This search sought the pressure giving WMoO6 (I4/mmm) a volume per atom of 13.33 Å³, within 0.02 Å³. All runs used LDA with SIESTA 5.4.2. Runs were possible only at 0, 2.5, 5 and 7.5 GPa.

Run 1 was made at 0 GPa and gave 13.45 Å³. It is known that pressure lowers the volume per atom. Because the current value was too high, 5 GPa was chosen next. It gave 13.20 Å³. The last two results, joined by a straight line, pointed to about 2.4 GPa. The nearest setting was 2.5 GPa, which gave 13.33 Å³. As this lay within the tolerance, the search stopped here, having used three runs.